# Adjusting pressure to reach a target lattice parameter b in Si2GeO6 (C222)

For Si2GeO6 (C222), the pressure is varied until the lattice parameter b comes to 8.84 Å within 0.02 Å, with each run calculated by PET-OMat-S in UPET. The available settings are 0, 3, 6 and 9 GPa, and runs at settings in between are not possible.

Starting at 3 GPa, the calculation gives 8.97 Å. At present the value is too high. Physics tells us that pressure usually shortens the lattice parameters, so 9 GPa comes next. Its result is 8.65 Å. Next, 6 GPa is chosen as the setting nearest to 5.4 GPa, where a straight line through the last two runs meets the target. It gives 8.83 Å. Being within the tolerance, this result concludes the search.